At what biaxial strain in the (0001) plane does the volume per atom of Ti4CN3 (R-3m) reach 9.539 Å³, to within 0.030 Å³? In this example we answer that question with PBE calculations in VASP. Each calculation has to use one of the settings listed here: -4.5, -3, -1.5 and 0 %.

A first run at 0 % returns 9.738 Å³.

So far the value is too high. Since stretching a crystal usually gives it more volume, the next setting to try is -1.5 %, which gives 9.535 Å³.

The result is close enough to the target value of 9.539 Å³, so no further runs are needed.

Interpolating between the runs we have made, exactly 9.539 Å³ corresponds to about -1.47 %.